# Setting the mean nearest-neighbour distance of TiTaAl10 (R-3) by means of the biaxial strain in the (11-20) plane

To find the biaxial strain in the (11-20) plane that gives TiTaAl10 (R-3) a mean nearest-neighbour distance of 2.7145 Å within 0.0010 Å, I ran a series of PBEsol calculations with SIESTA. Only a fixed set of settings could be run, namely -1.5, -1, -0.5 and 0 %.

At 0 %, the first calculation yielded 2.7432 Å.

The last result was too high, and because stretching a crystal usually moves its atoms apart, the following run used -1 %. It returned 2.7243 Å.

A linear estimate from the last two results puts the target near -1.52 %. I used the closest available setting, -1.5 %, which gave 2.7148 Å.

This is within the tolerance, so the search ended there after three runs.

The runs described above are listed below in the order in which I carried them out.

| strain (%) | mean nearest-neighbour distance (Å) |
|---|---|
| 0 | 2.7432 |
| -1 | 2.7243 |
| -1.5 | 2.7148 |